Using HSE06 in VASP, I looked for the number of layers at which the minimum direct gap of Sn2SeS3 (Pm) equals 1.894 eV to within 0.010 eV. All structures were first relaxed with PBE+D3(BJ), and the calculations start from those. Only the following settings could be computed: 1, 2, 3 and 4 layers.

The first calculation, at 2 layers, comes out at 1.710 eV.

The value is below the target. With only one point I cannot yet tell the direction, so my second run is at 4 layers, giving 1.600 eV.

That made things worse, so the next run is at 1 layer, on the opposite side. It gives 1.896 eV.

This falls within the tolerance, and I stopped there.